# A search among crystals that contain arsenic for a chosen formation energy

Which of 8 crystals that contain arsenic has a formation energy of -0.177 eV/atom, within 0.010 eV/atom? The formation energy is calculated for one candidate at a time, with r2SCAN in GPAW. For every candidate, the mean atomic mass is known in advance:

```
candidate       structure  mean atomic mass (u)
Zn2GeSnAs4           Ama2                    78
InBBiAs               R3m                   102
Ag3AsS3               R3c                    71
Al8As7P                Cm                    48
In3SbAs2             Imm2                   103
Zn2AsBr              R-3m                    71
AlGa10InSb8As4         P1                    88
Al6Sb3AsP2             Cm                    55
```

A rule from earlier results applies to crystals that contain arsenic. Those with a higher mean atomic mass mostly have a higher formation energy. So the mean atomic mass guides the choice.

1. First up: InBBiAs, with a formation energy of 0.214 eV/atom.
2. The value is above the target. Next is Ag3AsS3, with a lower mean atomic mass of 71 u. It gives -0.178 eV/atom.

The result matches -0.177 eV/atom within the tolerance. The search among the crystals stops here.